The task is to find a crystal with a minimum direct gap of 0.816 eV, within 0.090 eV, among 13 crystals of space group Pmm2. Calculations run one by one with PBE in VASP 6.6.1. Earlier calculations give the mean nearest-neighbour distance for every candidate. These values are listed here.

```
candidate    mean nearest-neighbour distance (Å)
Mg2TiSnO6                                  1.941
Mg2HfTiO6                                  1.930
BaTi2PbO6                                  2.026
ZrSn2Pb3O9                                 2.154
Sc3GaN4                                    2.081
NaLaZr2O6                                  2.140
RbLuTeSe                                   2.925
Ba3ZrTi2O9                                 2.134
CdPb3Te3S                                  2.864
CsScSO                                     2.384
Be2Cd2TeSe3                                2.410
Mg2CdHgSe4                                 2.623
ZnCdTe2                                    2.747
```

Among crystals of space group Pmm2, a larger mean nearest-neighbour distance mostly goes with a smaller minimum direct gap. This is known from earlier results. The search uses it to pick candidates.

The search starts with BaTi2PbO6, which gives 2.642 eV.

That is too high. Next comes a crystal with a larger mean nearest-neighbour distance: Mg2CdHgSe4, at 2.623 Å. It gives 0.928 eV.

A straight line through the last two results puts the target at a mean nearest-neighbour distance of about 2.662 Å. ZnCdTe2 comes nearest among those left, at 2.747 Å. It gives 0.729 eV.

This is the crystal that was looked for. The search ends here.